### AlGa4InP6 (R3): adjusting biaxial strain in the (0001) plane to reach a chosen volume per atom

The question here is which biaxial strain in the (0001) plane gives AlGa4InP6 (R3) a volume per atom of 21.36 Å³, within 0.07 Å³. We calculate the volume per atom with r2SCAN+D3(BJ), using the unnamed code. The calculations are possible at -2, -1, 0, +1 and +2 % and at no other setting.

We begin with a run at 0 %, which gives 20.87 Å³. So far the result is too low. We know that stretching a crystal usually gives it more volume. This points to +1 %, which yields 21.20 Å³. The last step goes in the right direction but not far enough, so we move on to +2 %. This gives 21.54 Å³. The target of 21.36 Å³ lies between the results for +1 % and +2 %, two neighbouring settings, but neither result falls within the tolerance. The closest is +1 %, with 21.20 Å³. A straight line between the two results reaches the target at about +1.5 %.